Calculations with PBE in SIESTA were run to find the strain along [0001] under uniaxial stress that brought the volume per atom of HfCuN2 (P3m1) to 11.857 Å³ within 0.010 Å³. Runs were restricted to -4.5, -3, -1.5 and 0 %.

The search started at 0 %, which gave 12.045 Å³. Because stretching a crystal usually gives it more volume, and because the value so far was too high, the search continued with −3 %. This run gave 11.853 Å³.

The tolerance was met, and the search ended here. Interpolated between the runs, exactly 11.857 Å³ would have been reached at about −2.94 %.